At which biaxial strain in the (001) plane does the density of ZrRu (CsCl type) come to 9.8 g/cm³, within 0.1 g/cm³? This is determined here with PBEsol calculations carried out in the unnamed plane-wave code. Runs can be carried out only at -2.4, -1.2, 0, +1.2 and +2.4 %, so the answer has to be found among these settings.

At 0 %, the first run gives a value of 9.5 g/cm³. So far the value is too low. Since stretching a crystal usually lowers its density, the next setting should lie on the side that corrects this, and -1.2 % was chosen. It gave 9.6 g/cm³. The last two runs define a straight line that crosses the target at about -3.6 %. Of the available settings, -2.4 % is closest, and it yields 9.8 g/cm³. The value now agrees with the target of 9.8 g/cm³ within the tolerance, and the search is complete after three runs.

Each of the runs mentioned above is listed in the table that follows, in the order of calculation.

| strain (%) | density (g/cm³) |
|---|---|
| 0 | 9.5 |
| -1.2 | 9.6 |
| -2.4 | 9.8 |